Target: an in-plane stress of 1.2 GPa for Si2Ge3Sn3 (P3m1), within 0.1 GPa. The setting varied is biaxial strain in the (11-20) plane, and each run uses PBEsol in SIESTA 5.4.2. The available settings are limited to -1, -0.5, +0.5 and +1 %.

The first run, at −0.5 %, gives −0.6 GPa. Current value: too low. As more stretching needs more tensile stress, the search turns to +0.5 %, which returns 0.6 GPa. A straight line through the last two runs reaches the target at about +1.00 %. The nearest available setting is +1 %, which gives 1.2 GPa. This is within the tolerance, so the search ends.